The task was to find, by calculation with PBE in VASP, the pressure at which Na5LiS6 (Amm2) has a lattice parameter b of 13.08 Å within 0.01 Å. Keep in mind that we can run it at 0, 0.5, 1 and 2 GPa, and at no other setting.

At 1 GPa, the first calculation gave 12.94 Å.
The value so far is too low. Since pressure usually shortens the lattice parameters, the next setting belongs on the side that corrects this, so I tried 0.5 GPa, which gives 13.00 Å.
A straight line through the last two runs reaches the target at about -0.17 GPa. The nearest setting available is 0 GPa, which gave 13.07 Å.
With 13.07 Å at 0 GPa, the target is met. In all, this took three runs.